The search runs over 11 crystals of two elements. The target maximum zone-centre phonon frequency without LO shift is 222.30 cm⁻¹, within 10.00 cm⁻¹. One candidate at a time gets an r2SCAN+D3(BJ)-ATM calculation in the unnamed code. We start from what earlier calculations give us. That is the volume per atom of every candidate, listed below.

| candidate | structure | volume per atom (Å³) |
|---|---|---|
| ZnSe | zinc blende | 22.459 |
| GaAs | wurtzite | 22.485 |
| SnO2 | P4_2/mnm | 12.025 |
| K2S3 | Cmc2_1 | 26.474 |
| CaO | rock salt | 13.643 |
| NaI | rock salt | 32.835 |
| SnO | P4/nmm | 17.365 |
| MgTe | wurtzite | 33.320 |
| MgS | wurtzite | 22.398 |
| InAs | wurtzite | 28.158 |
| AlAs | wurtzite | 22.642 |

For crystals of two elements, a larger volume per atom mostly goes with a lower maximum zone-centre phonon frequency without LO shift. That is what earlier results show. So it guides which candidate we pick.

Take AlAs first. It gives 368.55 cm⁻¹.

The result is too high, so the next volume per atom should be larger. InAs has 28.158 Å³. It gives 215.40 cm⁻¹.

This is close enough to 222.30 cm⁻¹. So this crystal is the one we wanted.